For Al2GaIn2P5 (R3m), the strain along [1-100] under uniaxial stress was sought at which the band gap equalled 1.358 eV to within 0.020 eV. All runs used r2SCAN in the unnamed code. Runs were possible only at 0, +1.2, +2.4 and +3.6 %.

The first run, at 0 %, gave 1.551 eV. The initial setting was at one end of the range, and the result was too high. All remaining candidates lay on one side of it. The next run used +1.2 % and gave 1.457 eV. The last two runs, joined by a straight line, indicated about +2.5 %. At +2.4 %, the closest available, the result was 1.356 eV. This satisfied the target value, 1.358 eV, within the tolerance. The search was stopped after three runs.